MnCd3Te4 (Pmm2): biaxial strain in the (001) plane for a specified volume per atom

For MnCd3Te4 (Pmm2), the biaxial strain in the (001) plane giving a volume per atom of 34.828 Å³, within 0.040 Å³, is located through r2SCAN calculations in the unnamed plane-wave code. Runs are possible only at 0, +1.5, +3 and +4.5 %.

The first run, at +4.5 %, gives 35.021 Å³. The value is too high. Since stretching a crystal usually gives it more volume, the next run uses +1.5 %, which gives 34.578 Å³. From a straight line through the last two points, the target lies near +3.2 %. At +3 %, the nearest setting, the result is 34.829 Å³. The result lies within the tolerance, and no further runs are needed.